## Finding the biaxial strain in the (0001) plane that gives Mg5In (P-62m) the wanted density

At what biaxial strain in the (0001) plane does Mg5In (P-62m) reach a density of 2.827 g/cm³, within 0.004 g/cm³? To find out, I run calculations with PBE in VASP. The calculations can be set up at 0, +0.8, +1.6 and +2.4 %, and at no other settings.

I start at 0 %, which gives 2.848 g/cm³.

So far the result is too high. It is known that stretching a crystal usually lowers its density. That points to +0.8 % as the next setting, and it gives 2.824 g/cm³. This lies within the tolerance of the target, so the search ends here.